## A search among crystals of space group P-3m1 for a given Debye temperature

The goal is a Debye temperature of 399 K, within 20 K, among 8 crystals of space group P-3m1. The candidates are calculated one by one with HSE06 in the unnamed code.

We already have the mean atomic mass for all candidates, and it is listed here.

\begin{tabular}{lr}
\hline
candidate & mean atomic mass (u) \\
\hline
BaCaLi2Bi2 & 101.54 \\
Y2Se3 & 82.95 \\
VMo3N4 & 49.35 \\
Sc3CoCu2 & 53.48 \\
WMo3N4 & 65.96 \\
Y2S3 & 54.80 \\
Y2O3 & 45.16 \\
BaSrO2 & 64.24 \\
\hline
\end{tabular}

Earlier results for crystals of space group P-3m1 show that those with a higher mean atomic mass mostly have a lower Debye temperature, and this guides which candidate to try next. The first candidate is BaSrO2, and its Debye temperature comes out as 319 K. Because the result is too low, we choose Y2S3 next, whose mean atomic mass of 54.80 u is lower. Its value is 238 K. For Y2S3 the result went away from the target despite its mean atomic mass, a reminder that the rule of thumb is only rough. The search continues. Because the result is too low, we choose VMo3N4 next, whose mean atomic mass of 49.35 u is lower. Its value is 851 K. A linear estimate based on the last two results points to a mean atomic mass of about 53.37 u. Among the candidates still open, Sc3CoCu2 (53.48 u) is nearest, giving 386 K. With this result the search is complete, as this crystal is the one we set out to find.